**Exercise: screening crystals that contain lead by maximum zone-centre phonon frequency without LO shift**

We look for a crystal with a maximum zone-centre phonon frequency without LO shift of 431.15 cm⁻¹, give or take 30.00 cm⁻¹, among 14 crystals that contain lead. The calculations use PBEsol in VASP and are done for one candidate at a time.

Earlier calculations give the volume per atom of each candidate, listed in the table below.

```
candidate	volume per atom (Å³)
Pb2SeS (P4/mmm)	27.11
HgPb3Te3Se (Amm2)	31.81
Pb2HN (R-3m)	16.84
CaZrPb2O6 (P4mm)	14.79
ScNbPb2O6 (P4/mmm)	13.29
Li2Pb (antifluorite)	23.59
HgPbSe2 (P4/mmm)	25.62
BaSrPb2O6 (Fm-3m)	15.50
MgPb (Pmma)	25.21
ScPb2SbO6 (Fm-3m)	13.16
Li2AgPb (F-43m)	18.21
Si7PbC8 (F-43m)	11.17
ZrHfPb2O6 (Fm-3m)	14.04
BaPbF6 (R-3m)	15.83
```

We can be guided by a trend seen before in crystals that contain lead: those with a larger volume per atom mostly have a lower maximum zone-centre phonon frequency without LO shift. A calculation for HgPbSe2 comes first and yields 126.57 cm⁻¹. Too low. We therefore choose Pb2HN, whose volume per atom is smaller (16.84 Å³), and find 423.03 cm⁻¹. The result fits the target of 431.15 cm⁻¹, so this is the crystal we wanted. In all, the search took two runs.